### CuRu2P2I2 (F-43m): finding the strain along [111] under uniaxial stress that gives a chosen volume per atom

At what strain along [111] under uniaxial stress does the volume per atom of CuRu2P2I2 (F-43m) reach 22.11 Å³, within 0.01 Å³? Calculations with PET-MAD-S 1.6 in UPET answer this question. Only the settings -1, -0.5, 0, +0.5 and +1 % can be computed.

We begin at 0 %. The result is 21.98 Å³.
At this stage the value is too low. Because stretching a crystal usually gives it more volume, the search moves to +1 %. The result is 22.11 Å³.
The result falls within the tolerance around the target. The search is complete after two runs.